A target longitudinal speed of sound among crystals of three elements

We calculate the longitudinal speed of sound of 15 crystals of three elements one by one with revPBE+D3(BJ) in CP2K 2026.2 until one reaches 2.671 km/s within 0.200 km/s. The table below collects the volume per atom of every candidate from earlier calculations.

```
candidate         structure  volume per atom (Å³)
AlBSb2                P-4m2                 22.84
B3SbP2                 Imm2                 12.98
CsPbBr3    cubic perovskite                 42.40
Al2AsP                  R3m                 20.90
Cd4Te3Se              P-43m                 32.64
AgTeSe2              I4/mmm                 22.54
ZnSnP2                I-42d                 22.08
Cd5TeSe4              I-4m2                 29.60
AlInO3                  R32                 10.72
Al3As2P                P3m1                 21.33
Cd2TeSe               P-4m2                 31.18
AlIn2Sb3               P3m1                 32.45
InAlSb2               P-4m2                 31.33
Zn2SeS                P-4m2                 20.73
Cd2SeS                P-4m2                 26.61
```

Earlier results for crystals of three elements show that those with a larger volume per atom mostly have a lower longitudinal speed of sound. This guides the choice of candidates.

We begin with Cd4Te3Se, which gives 3.233 km/s. The value exceeds the target, so we move to CsPbBr3, whose volume per atom of 42.40 Å³ is larger. It gives 2.691 km/s. This crystal is the one the search looks for, so it ends here.